Finding the right pressure for a chosen minimum direct gap in YScAlN3 (Imm2)

The goal is a minimum direct gap of 1.411 eV for YScAlN3 (Imm2), give or take 0.009 eV. The question is what pressure gets there. We use SCAN calculations in VASP to find out. The crystal structures were relaxed beforehand with a different method, PBEsol. Runs were possible at a fixed set of settings only. These were 0, 4, 8 and 12 GPa.

The first run is at 0 GPa. It gives 1.540 eV. A value that is too high at an end of the range leaves just one direction to go. So the search moves to 4 GPa. This run gives 1.476 eV.

Fitting a straight line to the last two runs gives about 8.1 GPa. So the next run is at 8 GPa. It gives 1.414 eV. The target is reached, and the search ends after three runs.

The following table gathers the runs described above, in the order they were done.

```
pressure (GPa)  minimum direct gap (eV)
0                                 1.540
4                                 1.476
8                                 1.414
```